**Screening of crystals that contain tantalum for a target maximum atomic spin moment**

The question was which of 8 crystals that contain tantalum would reach a maximum atomic spin moment of 1.413 μB, to within 0.040 μB. To answer it, the maximum atomic spin moment was calculated for one candidate after another with PBEsol, using VASP. The crystal structures used here had been relaxed beforehand with PBE.

For each candidate, the density of states near the Fermi level was known from earlier calculations. The values were as follows.

```
candidate          DOS within 0.2 eV of the Fermi level (states/eV per atom)
ZrTaCoSi2 (I-4m2)                                                       0.71
TaVSe5 (I4mm)                                                           0.60
Ta2CrRuN4 (P3m1)                                                        0.44
TaCo3Rh3W (P-4m2)                                                       0.83
TiTaO4 (I-4m2)                                                          0.69
TaV2MoS6 (R3)                                                           0.63
TaCrMoC3 (P3m1)                                                         0.47
ScTaFeCo (P4mm)                                                         0.67
```

Since earlier results for crystals that contain tantalum mostly paired a higher density of states near the Fermi level with a smaller maximum atomic spin moment, this was used to decide which candidate to try.

First, TaVSe5 was calculated, giving a maximum atomic spin moment of 0.807 μB. This was too low, so a crystal with a lower density of states near the Fermi level was chosen next: Ta2CrRuN4, whose density of states near the Fermi level was 0.44 states/eV per atom. It gave 1.812 μB. The last two results, joined by a straight line, pointed to a density of states near the Fermi level of about 0.50 states/eV per atom. The next candidate was therefore TaCrMoC3, with 0.47 states/eV per atom, and it gave 1.717 μB. The search was stopped because no untried candidate had a density of states near the Fermi level between 0.47 states/eV per atom and 0.60 states/eV per atom, which was the range where the results and the search rule placed the wanted crystal. The nearest value found was 1.717 μB, for TaCrMoC3.